### Biaxial strain in its plane as a means to set the band gap of W3MoSe6S2 (single layer)

This section finds the biaxial strain in its plane at which W3MoSe6S2 (single layer) has a band gap of 1.58 eV, within 0.02 eV. The runs use GFN1-xTB in tblite. The available runs are limited to -1, 0, +1 and +2 %.

The first setting is 0 %. It gives 1.86 eV.

The result is too high, but one run cannot show which way to move. A second run at +2 % gives 1.57 eV. This meets the target of 1.58 eV within the tolerance. The search is complete.